This section looks for an electron affinity of 3.58 eV among 8 films that contain chlorine, with a tolerance of 0.10 eV. Calculations use PBE+D3(BJ) in SIESTA and are done one by one.

The following table gives the mean nearest-neighbour distance of every candidate. The values come from earlier calculations.

| candidate | crystal structure | film | mean nearest-neighbour distance (Å) |
|---|---|---|---|
| KNa2Cl3(110) | – | 8 Å, Na at the surface | 3.06 |
| K3BrCl2(001) | Immm | 6.9 Å | 3.17 |
| KCl(110) | – | 8 Å, K at the surface | 3.25 |
| Ag2BrCl(11-20) | R-3m | 7.9 Å | 2.70 |
| LiCl(001) | rock salt | 7.6 Å | 2.49 |
| RbLaCl4(11-20) | R-3m | 10.2 Å | 2.88 |
| CsGeBr2Cl(010) | Cm | 12.0 Å | 2.76 |
| Rb2KCl3(110) | – | 8 Å, Rb at the surface | 3.31 |

For films that contain chlorine, a larger mean nearest-neighbour distance mostly goes with a smaller electron affinity. The choice of candidate follows this.

We start with Rb2KCl3(110), which gives 0.32 eV. Too low. Next is Ag2BrCl(11-20), whose mean nearest-neighbour distance is smaller at 2.70 Å. The result is 4.50 eV. A linear estimate from the last two results gives a mean nearest-neighbour distance of about 2.83 Å. The closest remaining candidate is RbLaCl4(11-20) (2.88 Å), which gives 2.74 eV. Linear estimate: a mean nearest-neighbour distance of about 2.79 Å. Nearest candidate left: CsGeBr2Cl(010), with 2.76 Å. Result: 3.56 eV. This meets the target of 3.58 eV. The search ends here.